**Adjustment of biaxial strain in the (010) plane to set the mean nearest-neighbour distance of CoMo2S4 (C2/m)**

This section determines, by PET-OMat-S calculations in UPET 0.3.1, the biaxial strain in the (010) plane that brings the mean nearest-neighbour distance of CoMo2S4 (C2/m) to 2.333 Å within 0.002 Å. Calculations are available only at the following settings: -1, 0, +1 and +2 %.

The search begins at 0 %, where the value obtained is 2.347 Å. Present result: too high. Relevant relation: stretching a crystal usually moves its atoms apart. Next setting: -1 %. Result at -1 %: 2.333 Å. The deviation from 2.333 Å is within the tolerance. The search is complete after two runs.